Using Stillinger-Weber as run in LAMMPS, calculations are performed for MoTeS (single layer) at several values of the share of S replaced by Se until its mean nearest-neighbour distance lies within 0.0040 Å of 2.5283 Å. It should be kept in mind that the runs are restricted to the settings 0, 25, 50, 75 and 100 %.

Starting at 25 %, the calculation returns 2.5388 Å. This is too high, and a single run does not show which way the setting should move, so a second run is made at 0 %. It gives 2.5296 Å. The value now agrees with the target of 2.5283 Å within the tolerance, and the search is complete after two runs.